### Crystals of three elements screened for a given linear thermal expansion coefficient at 300 K

This search went through 13 crystals of three elements to find one with a linear thermal expansion coefficient at 300 K of 21 ×10⁻⁶/K, within 1 ×10⁻⁶/K, with the linear thermal expansion coefficient at 300 K obtained for each candidate in turn from PBEsol calculations in Quantum ESPRESSO. The Debye temperature of each candidate was already known from earlier calculations and is listed below.

| candidate | elastic Debye temperature (K) |
|---|---|
| LiZnP (half-Heusler) | 510.22 |
| KZnAs (P6_3/mmc) | 285.32 |
| B3PN2 (I-4m2) | 1452.08 |
| Ti3NbH8 (Pm-3m) | 247.32 |
| LiCu2Si (Heusler) | 483.10 |
| LiPN2 (I-42d) | 903.39 |
| CsRbI2 (P4/mmm) | 100.47 |
| Sc2GaN3 (P-3m1) | 713.96 |
| Sc3TlB (Pm-3m) | 382.39 |
| Ti2MoB6 (R-3m) | 1073.58 |
| CoRuSi2 (P4/mmm) | 500.40 |
| CaMgO2 (R-3m) | 727.92 |
| InAlN2 (R-3m) | 674.33 |

The choice of the next candidate followed earlier results for crystals of three elements, in which a higher Debye temperature was mostly accompanied by a smaller linear thermal expansion coefficient at 300 K. The first candidate was B3PN2, whose linear thermal expansion coefficient at 300 K came out at 3 ×10⁻⁶/K. Since the value was too low, the next candidate had a lower Debye temperature. This was CaMgO2, with a Debye temperature of 727.92 K, and it gave 12 ×10⁻⁶/K. Because the last result was too low, Sc3TlB, with a lower Debye temperature of 382.39 K, was calculated next and gave 10 ×10⁻⁶/K. Sc3TlB did not follow the rule of thumb, and its result ended further from the target. The Debye temperature therefore did not fully decide the outcome, and we carried on. Since the value was too low, the next candidate had a lower Debye temperature. This was CsRbI2, with a Debye temperature of 100.47 K, and it gave 41 ×10⁻⁶/K. Drawing a straight line through the last two results gave a Debye temperature of about 282.35 K for the target. We chose KZnAs, whose Debye temperature of 285.32 K was nearest among those left, and obtained 21 ×10⁻⁶/K. This was the crystal in question, found after five runs.